**A crystal with the wanted formation energy among crystals of space group R-3m**

Which of these 8 crystals of space group R-3m has a formation energy of -0.38 eV/atom, within 0.04 eV/atom? I calculated the formation energy one candidate at a time with LDA in VASP.

For each candidate, the mean nearest-neighbour distance from earlier calculations is as follows.

```
candidate   mean nearest-neighbour distance (Å)
Bi2Se3                                    2.887
MgZnO2                                    2.087
TaVC2                                     2.118
Zr2NiRuSi2                                2.486
ScGaN2                                    2.145
NaCd4P3                                   2.616
MgZrSb2                                   2.901
La2GaAg4Pb                                2.902
```

Guide for the choice: in earlier results for crystals of space group R-3m, those with a larger mean nearest-neighbour distance mostly also have a higher formation energy.

The first run is for NaCd4P3: -0.14 eV/atom. Too high. Going to a smaller mean nearest-neighbour distance, I picked ScGaN2 (2.145 Å), which gives -1.31 eV/atom. A linear estimate from the two most recent results suggests a mean nearest-neighbour distance of approximately 2.519 Å. The nearest remaining candidate is Zr2NiRuSi2, with 2.486 Å, which yields -0.39 eV/atom. This crystal fits the target of -0.38 eV/atom. The search ends here.